Crystals of space group R3m: selection by effective hole mass

The aim is to find which of 8 crystals of space group R3m has an effective hole mass of 0.215 mₑ, within 0.010 mₑ. The effective hole mass is calculated with PBEsol+D3 in GPAW, one candidate at a time. From earlier calculations, the minimum direct gap is known for every candidate. The values are shown below.

```
candidate  minimum direct gap (eV)
Al2PBr                        0.76
GaInS2                        0.91
Ga2PBr                        1.32
AlGaAsP                       1.25
AlGaSbAs                      0.48
In2SeS                        0.50
Al2SeS                        2.34
LiGaS2                        1.55
```

For crystals of space group R3m, earlier results show a general trend: where the minimum direct gap is larger, the effective hole mass is mostly larger. This trend guides the choice. The search begins with AlGaSbAs, and the calculation gives 0.125 mₑ. The value falls short of the target. The next choice is GaInS2, which has a larger minimum direct gap of 0.91 eV, and the calculation gives 0.271 mₑ. A linear estimate from the last two results suggests a minimum direct gap of roughly 0.75 eV. The closest remaining candidate is Al2PBr (0.76 eV), which yields 0.354 mₑ. Contrary to the rule of thumb, Al2PBr gives a value further from the target. This shows that the minimum direct gap does not decide the outcome alone, and the search goes on. Because the last result is too high, the search moves to a crystal with a smaller minimum direct gap, namely In2SeS (0.50 eV). The result is 0.214 mₑ. Since this result is within the tolerance of the target value, the search among the candidates is complete.